**Searching crystals that contain aluminium for a chosen minimum optical phonon frequency**

The task is to find, among 12 crystals that contain aluminium, one with a minimum optical phonon frequency of 130.1 cm⁻¹, give or take 4.0 cm⁻¹. Each candidate is calculated in turn with PET-OMat-S in UPET. The bulk modulus of every candidate is known from previous calculations. Here they are.

| candidate | structure | bulk modulus (GPa) |
|---|---|---|
| SrAlGaS4 | P4/nbm | 34 |
| TiAlAs | Fdd2 | 109 |
| ScAl2InN4 | R-3m | 203 |
| AlGa6Sb7 | Cm | 46 |
| YAl8Ni4 | I4/mmm | 118 |
| SrAlGaSe4 | P4/nbm | 26 |
| AlIn5As3N3 | P3m1 | 71 |
| TiAlCoPt | P4mm | 148 |
| TiAl4Ag2Mo | P4/mmm | 111 |
| AlIn3Sb3As | Pm | 42 |
| Al5Rh4Ru | P4/m | 193 |
| Ta5AlC6 | P-3m1 | 290 |

The choice of candidates draws on a trend seen in crystals that contain aluminium. There, a higher bulk modulus mostly goes with a higher minimum optical phonon frequency.

1. The first calculation is for TiAlCoPt. It yields 115.1 cm⁻¹.
2. The result is too low. The next pick is Al5Rh4Ru, with a higher bulk modulus of 193 GPa. It returns 129.2 cm⁻¹.

This crystal matches 130.1 cm⁻¹ closely enough. The search is over.